The objective is to find, among 12 films that contain germanium, a crystal whose ionisation energy is 3.9 eV within 0.1 eV. Each candidate is calculated separately with LDA in VASP. The geometries were taken from an earlier relaxation with PBE.

The table below lists the band gap of each candidate, as known from earlier calculations.

| candidate | crystal structure | film | band gap (eV) |
|---|---|---|---|
| GeSnS2(010) | Cm | 7.9 Å | 0.973 |
| SiGe5(100) | I-4m2 | 8.1 Å, H-capped | 0.899 |
| GeO2(110) | rutile | 15.9 Å | 1.181 |
| Ge5Sn(110) | C2/m | 7.9 Å, H-capped | 1.206 |
| Ge3Sn(11-20) | R3m | 8.5 Å, H-capped | 0.551 |
| MgGeO3(001) | C2/m | 11.8 Å | 2.408 |
| GeTe(11-20) | R3m | 16.9 Å | 0.635 |
| Ge2SnTe3(010) | Cm | 8.6 Å | 0.626 |
| GeSe2(110) | I-42d | 12.8 Å | 1.373 |
| GeSnH(110) | – | 9 Å, H-capped, H at the surface | 0.465 |
| Ge4SnTe4S(010) | Cm | 6.3 Å | 0.636 |
| GePb3C2(11-20) | P3m1 | 6.0 Å | 0.185 |

Previous results for films that contain germanium suggest that a larger band gap is mostly accompanied by a higher ionisation energy. The next candidate is chosen on this basis.

1. For SiGe5(100), the first candidate, the calculated ionisation energy is 4.6 eV.
2. To lower the result, the next crystal has a smaller band gap: Ge3Sn(11-20), at 0.551 eV. Its calculation gives 4.6 eV.
3. With the result too high, a candidate with a smaller band gap is selected, namely GePb3C2(11-20) at 0.185 eV. It yields 4.0 eV.

This crystal meets the target of 3.9 eV within the tolerance and is the one sought.